Goal: find the biaxial strain in the (0001) plane that brings the minimum direct gap of GaAlP2 (P3m1) to 1.322 eV within 0.030 eV, using PBE calculations in FLEUR MaX-R8.1. Structural relaxation was done separately, with PBEsol, before the calculations reported here. Runs are available only at -2, -1, 0, +1 and +2 %.

Starting point: 0 %, with a result of 1.652 eV. The result lies above the target. To see which way the value moves, I made a second run at −1 %. It comes out at 1.793 eV.

From the last two runs, a linear estimate points to about +2.3 %, so I chose +2 % as the nearest available setting. It gives 1.324 eV. This is close enough to the target of 1.322 eV, and the search ends after three runs.